This section looks for the pressure at which the minimum direct gap of ZnSe (zinc blende) comes to 1.30 eV (to within 0.01 eV). The calculations use PBEsol in FLEUR. A run may be requested at 0, 1, 2 and 3 GPa, but not at any other setting.

At 0 GPa, the starting point, the result is 1.25 eV. With the first run already at an end of the range and its value too low, there was just one direction left to go. Moving that way to 2 GPa gave 1.37 eV. From the last two runs, a linear estimate places the target near 0.8 GPa. The run at 1 GPa, the nearest available, yields 1.31 eV. Since this is close enough to 1.30 eV, the search ends at this point.